Effect of biaxial strain in the (0001) plane on the density of Fe3Co2Ni (P-3m1)

At what biaxial strain in the (0001) plane does the density of Fe3Co2Ni (P-3m1) come to 8.058 g/cm³, within 0.010 g/cm³? Calculations with EAM in LAMMPS 22 Jul 2025 answer this. Results are available solely for 0, +0.75, +1.5 and +2.25 %.

A first calculation at 0 % yields 8.337 g/cm³.

The result is too high, and because stretching a crystal usually lowers its density, the correction points toward +0.75 %. The run there gives 8.243 g/cm³.

By a straight line through the two latest runs, the target lies at about +2.23 %, so +2.25 % is next, giving 8.058 g/cm³.

The result matches the target of 8.058 g/cm³ within the tolerance, so the search ends after three runs.